## Which of the crystals that contain iron has the wanted volume per atom

This search goes through 13 crystals that contain iron to find one with a volume per atom of 10.8 Å³ within 0.4 Å³. Candidates are calculated one by one using vdW-DF-C09 in SIESTA. For every candidate, the mean atomic mass is known beforehand and listed here.

```
candidate   structure  mean atomic mass (u)
Ti2FeSeS3          Cm                    47
Y3Sc3FeSb2       Amm2                    78
Cr3Fe3Sn2       P-6m2                    70
FeSb2            Pnnm                   100
Fe2GeP          P-6m2                    54
LiFeAs2O7          C2                    30
Fe5Si3       P6_3/mcm                    45
CaFeCO2        P4/mmm                    28
SrFeCO2        P4/mmm                    37
ScFeBi2O6         R-3                    61
FeCoF4           Cmmm                    32
VFeO4            Cmmm                    28
ScFeGe          P-62m                    58
```

Within crystals that contain iron, earlier results link the two properties. Crystals with a higher mean atomic mass mostly have a larger volume per atom, and we pick the next candidate with this in mind.

Our first candidate, Y3Sc3FeSb2, gives a volume per atom of 23.5 Å³. We are above the target. The next crystal, CaFeCO2, has a lower mean atomic mass (28 u) and gives 10.9 Å³. This is the crystal we were looking for, so the search stops here.